This experiment searches 15 crystals of three elements for a shear modulus of 45 GPa, allowing 3 GPa either way. Each candidate is calculated separately with SevenNet-0, using SevenNet.

The following values of volume per atom come from earlier calculations on the candidates.

| candidate | structure | volume per atom (Å³) |
|---|---|---|
| Nb3MoN4 | P-6m2 | 10.8 |
| ScInN2 | C2/m | 12.3 |
| GaInSb2 | C2/m | 26.3 |
| TiMoB3 | Cmcm | 9.5 |
| LiScO2 | Pnma | 12.0 |
| Cr2MoO9 | Cmmm | 13.9 |
| BaPbS2 | R-3m | 30.3 |
| ThCo2H2 | P6/mmm | 11.7 |
| CoNi2Sn6 | P-3m1 | 20.6 |
| Al5CuIr | P-6m2 | 15.1 |
| Co3Ni3Mo2 | P4mm | 11.8 |
| NaCuHg | P-6m2 | 21.4 |
| LaLuSn6 | P4/mmm | 26.8 |
| ZrHf3N4 | Pm-3m | 11.8 |
| Fe8ReW3 | P3m1 | 12.0 |

Earlier results for crystals of three elements show that those with a larger volume per atom mostly have a lower shear modulus. This guides the choice of the next candidate.

LaLuSn6 is calculated first, and its shear modulus is 7 GPa.

Because the last result falls short of the target, NaCuHg is taken next for its smaller volume per atom of 21.4 Å³. Its result is 10 GPa.

Since the value is too low, the next crystal should have a smaller volume per atom. The choice is Cr2MoO9, at 13.9 Å³, and it yields 63 GPa.

The straight line through the two latest results reaches the target at a volume per atom near 16.4 Å³, so Al5CuIr, at 15.1 Å³ the nearest remaining choice, is calculated next. It gives 30 GPa.

The search is concluded at this step. Given the rule that guided it and the values obtained, the volume per atom sought lies between 13.9 Å³ and 15.1 Å³. Among the candidates that have not been tried, there is none in this range. For comparison, the closest result was that of Al5CuIr, at 30 GPa, after four runs in total.